At what biaxial strain in the (010) plane does the strain normal to the plane of TaPtTe5 (Cmcm) reach 1.8 %, within 0.2 %? Calculations with rev-vdW-DF2 in VASP answer this. The available settings are -3, -1.5, +1.5 and +3 %. No others can be computed.

The first setting tried is +3 %. It yields -2.1 %. Current value: too low. Because a crystal that is stretched in a plane usually gets thinner across it, we move to +1.5 %. Result: -1.0 %. Assuming a straight line through the last two runs, the target falls at about -2.3 %. The nearest setting, -3 %, gives 1.9 %. This is within the tolerance. The search ends.